# Finding a crystal with a chosen effective electron mass among crystals that contain zinc

Which of 8 crystals that contain zinc has an effective electron mass of 0.344 mₑ, within 0.020 mₑ? To find out, I calculated the effective electron mass with PBE in FLEUR for one candidate after another. The structures used here had already been relaxed with LDA.

Each candidate's minimum direct gap is known from earlier calculations and is given in the following table.

```
candidate         minimum direct gap (eV)
Mg2ZnO3 (P-3m1)                     3.489
Zn3Te2Se (P3m1)                     0.792
Zn4WO7 (F-43m)                      2.872
MgZnGe2O6 (R3)                      3.398
ZnCdHgTe3 (Imm2)                    0.401
Mg4ZnO5 (Immm)                      3.884
MgZnF4 (Cmmm)                       5.236
Mg5ZnO6 (P-3m1)                     3.793
```

For crystals that contain zinc, the earlier data suggest a pattern: the minimum direct gap and the effective electron mass mostly rise together. So when I needed a larger effective electron mass, I looked at candidates with a larger minimum direct gap. The first candidate was MgZnGe2O6. Its effective electron mass came out as 0.296 mₑ. Since the result was too low, the next candidate needed a larger minimum direct gap. I chose Mg2ZnO3, with 3.489 eV, and got 0.326 mₑ. The value is close enough to 0.344 mₑ, so this crystal is the one I wanted, found after two runs.